This section determines the share of Hg replaced by Pb required for HgS (zinc blende) to reach a lattice parameter a of 6.651 Å within 0.040 Å. All runs were performed in VASP at the CAM-B3LYP level. No settings other than 0, 25, 50, 75 and 100 % are accessible in the calculations.

The first run, at 50 %, gave 6.286 Å.

Being below the target, this value calls for a second run to show which way to go. At 100 %, 6.645 Å was obtained. The target of 6.651 Å is thereby met within the tolerance, and the search was stopped.